Among 15 crystals that contain molybdenum, which one has an effective hole mass of 1.721 mₑ to within 0.080 mₑ? We calculate the effective hole mass with PBEsol in GPAW 26.7.0, taking one candidate at a time.

As a starting point, earlier calculations supply the band gap of each candidate, summarised below.

| candidate | band gap (eV) |
|---|---|
| BaMoSe4 (I4_1/a) | 0.445 |
| CaMoS4 (I4_1/a) | 0.390 |
| CrWMo2O12 (P1) | 1.184 |
| MgMoN2 (P6_3/mmc) | 0.721 |
| HfMoO5 (Pmn2_1) | 0.652 |
| Zn3MoN4 (Pmn2_1) | 2.124 |
| Mg2CrMoO8 (Amm2) | 2.584 |
| CaTiMoO6 (P312) | 2.663 |
| BaSrMo2O8 (I-4) | 3.867 |
| Sr2WMoO8 (I-4) | 3.927 |
| BaMoS4 (I4_1/a) | 0.931 |
| Mg2TaMoO6 (R3) | 0.610 |
| HfMoO5 (Pm) | 0.446 |
| Ta2MoO8 (Cmm2) | 1.230 |
| HfFe2MoSb2 (R3m) | 0.382 |

For crystals that contain molybdenum, earlier results indicate that the effective hole mass is mostly larger where the band gap is larger. The choice of candidates follows this trend.

We begin with Mg2CrMoO8, whose effective hole mass comes out at 2.449 mₑ. To bring the value down, the next candidate is Ta2MoO8, with a smaller band gap, namely 1.230 eV. Its result is 2.389 mₑ. Too high. Following the rule of thumb, we move to a smaller band gap and calculate HfFe2MoSb2 (0.382 eV), which gives 1.648 mₑ. The result agrees with the target within the tolerance, so the search ends with this crystal.